I want to find the share of Mo replaced by W at which AlMo4S8 (F-43m) has a formation energy of -0.85 eV/atom, within 0.01 eV/atom. For this I use SevenNet-l3i5 in SevenNet. The runs I have available cover 0, 25, 50, 75 and 100 % and nothing in between.

Starting at 100 %, I find -0.71 eV/atom. My first run used a setting at one end of the range, and the value came out too high. That leaves settings on one side only, so I try 75 % next, which gives -0.75 eV/atom. The value moved towards the target without reaching it, so I go further, to 50 %. It gives -0.79 eV/atom. The last step went the right way but not far enough, so I go on to 25 %. This gives -0.82 eV/atom. Right direction, too small a step. Moving on to 0 %, I find -0.85 eV/atom. This is close enough to the target of -0.85 eV/atom, and the search ends after five runs.